# Matching a wanted density within crystals of four elements

Which of 15 crystals of four elements has a density of 5.262 g/cm³, within 0.100 g/cm³? The density is calculated with r2SCAN in VASP, one candidate at a time. We already know the mean atomic mass of every candidate. The values are listed here.

| candidate | structure | mean atomic mass (u) |
|---|---|---|
| La2Mn2Se2O3 | I4/mmm | 66 |
| Cd2SnPb2S5 | R3m | 92 |
| SiGe2SnPb8 | I4/mmm | 162 |
| Cd4TeSe2S | Cm | 96 |
| ScGa2InN4 | P4mm | 44 |
| Zn3TlAs2P | P-6m2 | 83 |
| ZnAlAsS | R3m | 50 |
| ZnHg7Te5Se3 | R3m | 147 |
| Mg2CdHg3Te6 | C2 | 127 |
| MgZn5Se3S3 | P3m1 | 57 |
| Al3In2Sb2As3 | R3m | 78 |
| AlInCu2O4 | P2/m | 42 |
| GaAgSeS | I2_12_12_1 | 72 |
| Cu2HgPbTe4 | I-42m | 131 |
| YAl2In2N5 | I-4m2 | 44 |

In earlier results for crystals of four elements, the mean atomic mass and the density mostly rise together. A higher mean atomic mass thus points to a higher density. This guides the choice. The first candidate is Cd4TeSe2S. Its density comes out at 5.397 g/cm³. This is too high. So a crystal with a lower mean atomic mass is next: Cd2SnPb2S5, with a mean atomic mass of 92 u. It gives 6.469 g/cm³. The calculation for Cd2SnPb2S5 moved away from the target. So the rule based on the mean atomic mass does not always hold. The search proceeds. Since the result is too high, ZnAlAsS comes next. Its mean atomic mass of 50 u is lower. The calculation gives 3.895 g/cm³. From the last two results, a linear estimate gives a mean atomic mass of about 72 u. Among the remaining crystals, GaAgSeS is nearest, at 72 u. The calculation gives 5.197 g/cm³. This meets the target of 5.262 g/cm³, so the search ends here.